Tuning the volume per atom of Ti3V2CN4 (R-3m) by strain along [11-20] under uniaxial stress

The aim was to find the strain along [11-20] under uniaxial stress at which the volume per atom of Ti3V2CN4 (R-3m) came to 9.378 Å³, within 0.010 Å³. The runs used MACE-MPA-0 in MACE. Only a fixed set of settings was available for the simulations: -2.4, -1.2, 0, +1.2 and +2.4 %.

The first run, at -2.4 %, gave 9.277 Å³. With the current value too low, the search drew on a basic fact: stretching a crystal usually gives it more volume. Following it, the next run was made at 0 % and gave 9.376 Å³. The run at 0 % gave 9.376 Å³, close enough to 9.378 Å³, and the search ended after two runs.